### A search among crystals that contain germanium for a wanted value of density

The question is which of 11 crystals that contain germanium has a density of 3.919 g/cm³, within 0.200 g/cm³. The density was calculated for one candidate at a time, with PET-MAD-S 1.6+D3(BJ) in UPET.

The mean atomic mass is already known for all candidates:

```
candidate   structure  mean atomic mass (u)
GeSn2N4        P2_1/m                  52.3
Al4GeO8          C2/m                  23.7
Hf3Ge3N8           C2                  61.8
GePbC2           P3m1                  76.0
Hf2Si3GeN8         Pm                  44.7
Si3GeO8          C2/m                  23.7
SiGe2Sn          P3m1                  73.0
BaAlGeH          P3m1                  59.5
Ge2SeS3          P3m1                  53.4
Si2Ge3Sn7        P3m1                  92.1
Mg2SiGeN4          Pc                  25.7
```

For crystals that contain germanium, previous results indicate that the mean atomic mass and the density tend to rise together: where the mean atomic mass is higher, the density is mostly higher as well. This informs the order of candidates. The calculation for Hf2Si3GeN8, the first candidate, gives 6.041 g/cm³. That is too high, so the next candidate should have a lower mean atomic mass: Al4GeO8, at 23.7 u. It gave 4.016 g/cm³. That matches the target of 3.919 g/cm³, so this crystal is the one looked for.